**A worked search through crystals that contain arsenic for a given shear modulus**

Here it is shown how one of 11 crystals that contain arsenic can be found with a shear modulus within 1.00 GPa of 41.20 GPa. Each calculation is made with SevenNet-l3i5 in SevenNet and covers a single candidate. From earlier calculations, the volume per atom is already available for every candidate. These values are shown below.

| candidate | volume per atom (Å³) |
|---|---|
| In4As3P (P-43m) | 28.85 |
| Zr3As4 (I-43d) | 19.47 |
| Al2SbAs (P-4m2) | 27.23 |
| Ga7Sb2As5 (R3m) | 25.34 |
| Al5InSb2As4 (C222) | 26.94 |
| KCuAs (P6_3/mmc) | 25.25 |
| Cu2As2O7 (C2) | 13.18 |
| BaCoCuAs2 (I-4m2) | 20.61 |
| Al6AsN5 (P31m) | 12.18 |
| Al4In4Sb3AsP4 (Cm) | 27.30 |
| Mg6BiSbAs2 (Ama2) | 27.47 |

From earlier results it is known that, for crystals that contain arsenic, the shear modulus is mostly lower when the volume per atom is larger. This rule, which is limited to crystals that contain arsenic, is followed here. The search is started with Al5InSb2As4. Its shear modulus comes out as 24.38 GPa. This result is too low, so a crystal with a smaller volume per atom is chosen next: Zr3As4, whose volume per atom is 19.47 Å³. It gives 41.13 GPa. This crystal is therefore the one that was looked for, and the search is complete.